The aim of this search is an effective electron mass of 0.39 mₑ within 0.04 mₑ among 10 crystals that contain aluminium. The effective electron mass of each candidate was calculated individually with r2SCAN in the unnamed plane-wave code.

Earlier calculations provide the band gap for each candidate, as listed in the following table.

| candidate | band gap (eV) |
|---|---|
| ScAlGaBiO6 (R3) | 3.5 |
| AlGaIn2Sb4 (P-4m2) | 0.4 |
| KNaAl2Te4 (I422) | 2.0 |
| Sc3AlN4 (R-3m) | 0.6 |
| LaAl2BiO6 (P4_2/mcm) | 3.4 |
| SrHfAl2O6 (Imm2) | 4.6 |
| Al2InN3 (P6_3mc) | 1.7 |
| ScAlCuAgS4 (I-4) | 1.8 |
| Al2SbAs (Pmn2_1) | 1.2 |
| YAlGa2N4 (R3m) | 1.3 |

For crystals that contain aluminium, earlier calculations show that the effective electron mass mostly rises with the band gap: a larger band gap usually comes with a larger effective electron mass. This guided my choice.

The first candidate is AlGaIn2Sb4, whose effective electron mass comes out as 0.03 mₑ. Because this is too low, I picked YAlGa2N4 next, with a larger band gap (1.3 eV). The calculation yields 0.39 mₑ. The search therefore ends here, with this crystal as the one sought.